The aim here is to find the biaxial strain in the (100) plane at which SiO2 (rutile) attains an in-plane stress of -5.82 GPa, to within 0.60 GPa. The answer comes from calculations with PET-OMAD-S+D3(BJ), run in UPET 0.3.1. Calculations are available only at the following settings: -1, -0.5, +0.5 and +1 %.

Starting at +0.5 % gives a value of 2.98 GPa. It is well established that more stretching needs more tensile stress. As the current result was too high, the setting -1 % was the sensible next choice, and it returned -5.86 GPa. That is close enough to the target of -5.82 GPa, so the search stops after two runs.